### Which of the crystals of four elements has the wanted maximum zone-centre phonon frequency without LO shift?

The aim is to find, among 13 crystals of four elements, a crystal whose maximum zone-centre phonon frequency without LO shift is 307 cm⁻¹ within 20 cm⁻¹. We calculate one candidate after another, using PET-MAD-S 1.6 in UPET 0.3.1.

The following table summarises what earlier calculations tell us about the volume per atom of each candidate.

```
candidate   structure  volume per atom (Å³)
Cs2InAgBr6      Fm-3m                  33.7
CaLiAlF6         P312                  11.6
GaInBSb3         Imm2                  26.7
InB2Sb2As       I-4m2                  22.0
ZrTaCN         P4/mmm                  11.7
B4SbAs2P          R3m                  14.3
AlGaBiN          Pmm2                  19.4
BaGaAgF6         P312                  17.0
TiNbCN             Cm                  10.5
SiGe3Sn2N8         Pm                  13.3
GaBSbAs          Pmm2                  20.4
In4Sb2AsP         R3m                  30.8
Ga4Sb2AsP       P-42m                  25.0
```

Among crystals of four elements, a larger volume per atom has mostly gone together with a lower maximum zone-centre phonon frequency without LO shift in earlier results. This helps us decide which candidate to try. We start with BaGaAgF6, which gives 530 cm⁻¹. That is too high, so next comes a crystal with a larger volume per atom: Ga4Sb2AsP, whose volume per atom is 25.0 Å³. It gives 313 cm⁻¹. This crystal meets the target of 307 cm⁻¹ within the tolerance, which ends the search after two runs.